## Determination of the biaxial strain in the (010) plane that gives ScHS2 (Cmc2_1) a specified volume per atom

To establish the biaxial strain in the (010) plane that gives ScHS2 (Cmc2_1) a volume per atom of 19.19 Å³, within 0.01 Å³, a series of PET-OMat-S+D3(BJ) calculations is run in UPET 0.3.1. Calculations are available only at 0, +0.5, +1 and +1.5 %.

A first calculation at 0 % yields 19.03 Å³. Because stretching a crystal usually gives it more volume, a value that is too low points to +1 % as the next setting. This run gives 19.12 Å³. A straight line through the last two runs reaches the target at about +1.78 %. The nearest available setting lies at +1.5 %, where the result is 19.19 Å³. The result meets the target of 19.19 Å³ within the tolerance, so the search stops after three runs.

The following table gives all runs in the order in which they were made.

```
strain (%)  volume per atom (Å³)
0                          19.03
1                          19.12
1.5                        19.19
```